Calculations with PBEsol in VASP serve to establish the share of Hf replaced by Zr at which CaHfTe3 (Pnma) attains a formation energy of −1.071 eV/atom, within 0.002 eV/atom. The available runs are restricted to the settings 0, 25, 50, 75 and 100 %.

A first calculation at 100 % gives −1.098 eV/atom. Because the initial run was made at the extreme setting and its value was too low, the search could continue in one direction only. At 50 % the value is −1.079 eV/atom.

From the last two runs, a linear estimate puts the target at approximately 29 %. The next run is therefore at 25 %, the nearest setting available, and gives −1.070 eV/atom. This lies within the tolerance, and the search is complete after three runs.